## On the biaxial strain in the (0001) plane at which Li6CS (P-6m2) attains a prescribed volume per atom

For Li6CS (P-6m2), the aim is a volume per atom of 12.396 Å³, within 0.050 Å³, and the quantity to be varied is the biaxial strain in the (0001) plane. The calculations were carried out at the MACE-MPA-0 level in MACE 0.3.16. Calculations are, however, available only at -1.5, 0, +1.5 and +3 %, so the answer must be drawn from these settings alone.

Starting at 0 %, one obtains 12.054 Å³. +1.5 % is the setting taken next. The reasoning is straightforward: the value is at present too low, and stretching a crystal usually gives it more volume. At +1.5 % the calculation gives 12.390 Å³. This agrees with the target of 12.396 Å³ to within the tolerance, and the search ends after two runs.